Finding the biaxial strain in the (001) plane that gives Ta2VMoO8 (Cm) the desired strain normal to the plane

The aim here is to find the biaxial strain in the (001) plane at which the strain normal to the plane of Ta2VMoO8 (Cm) reaches 0.88 % within 0.10 %, using PBE calculations in the unnamed code. Runs are available at -1, -0.5, +0.5 and +1 % and at no other settings, which means the setting in question can only be one of these.

The first run, at -0.5 %, gives 0.45 %.

It is known that a crystal that is stretched in a plane usually gets thinner across it. With the current value too low, this pointed the search toward -1 %, and the run there gave 0.91 %.

The result is within the tolerance of the target, which concludes the search.